**The lattice parameter a of ZrSiC2 (R3m) as a function of the pressure**

To determine the pressure at which ZrSiC2 (R3m) attains a lattice parameter a of 3.2700 Å, within 0.0060 Å, a series of PET-MAD-S 1.6+D3(BJ) calculations was carried out in UPET. Only the settings 0, 5, 10 and 20 GPa can be examined, as the runs are restricted to these values.

The first calculation, at 0 GPa, gives 3.3112 Å. Because pressure usually shortens the lattice parameters, a result that is too high points to the side of the range where 5 GPa lies, and the run at that setting gave 3.2737 Å. This is close enough to the target of 3.2700 Å, and the search ended after two runs.